## On the strain along [001] under uniaxial stress required for a given band gap of MgZnO2 (P4mm)

The aim is to find the strain along [001] under uniaxial stress at which the band gap of MgZnO2 (P4mm) equals 1.922 eV, within a tolerance of 0.010 eV. The calculations use PBEsol in FLEUR. The set of settings at which calculations were possible is limited to -1.5, -0.75, 0, +0.75 and +1.5 %.

The first calculation, at 0 %, gives 1.867 eV. This falls below the target. A second calculation, at +0.75 %, is needed to determine the direction of change, and it gives 1.813 eV.

On a linear estimate from the last two points, the target should be reached at roughly -0.76 %. At -0.75 %, the nearest setting available, the calculation gives 1.922 eV. With this result inside the tolerance, the search is complete after three runs.